At what share of Sr replaced by Ba does the density of NaSrP (P-62m) reach 3.313 g/cm³, to within 0.030 g/cm³? We answer this with calculations using r2SCAN+SOC in the unnamed code. The setting cannot be varied freely here, because results can be obtained at 0, 33.3, 66.7 and 100 % and at no other values.

A first calculation at 0 % yields 3.092 g/cm³. The first run sat at the very edge of the available settings, and its value came out too low. That leaves only one direction in which to move, so the next run uses 66.7 %. The result is 3.526 g/cm³.

From a linear estimate through the last two runs, the target should lie near 34 %. The closest setting on offer is 33.3 %, which gives 3.318 g/cm³. This is within the tolerance of the target, so the search ends here.